### Crystals that contain zinc: picking one by its formation energy

We search 11 crystals that contain zinc for a formation energy of -0.995 eV/atom, within 0.090 eV/atom, calculating one candidate at a time with MACE-MPA-0 in MACE.

Earlier calculations tell us the mean nearest-neighbour distance of all the candidates. Let us write them down.

| candidate | structure | mean nearest-neighbour distance (Å) |
|---|---|---|
| TiZnO3 | R-3 | 1.92 |
| ZnGa4CdO8 | C2/m | 1.96 |
| ZnCuO2 | P4/mmm | 2.13 |
| EuZn2As2 | P-3m1 | 2.66 |
| BaZnSO | Cmcm | 2.32 |
| ZnPb3 | I4/mmm | 3.43 |
| ZnRh2O4 | spinel | 2.04 |
| Mn6Zn2BN | P4/mmm | 2.07 |
| MgZnIn4O8 | F-43m | 2.09 |
| Mg3ZnO4 | Pmmm | 2.13 |
| Mg4Zn3HgTe6Se2 | Cm | 2.65 |

Among crystals that contain zinc, a larger mean nearest-neighbour distance mostly goes with a higher formation energy, judging by earlier results. That guides our choice here. We start with Mg4Zn3HgTe6Se2, and its formation energy comes out at -0.699 eV/atom. That is too high, so we pick a crystal with a smaller mean nearest-neighbour distance: ZnCuO2, at 2.13 Å, which gives -0.984 eV/atom. Here we find it: this is the crystal we are after.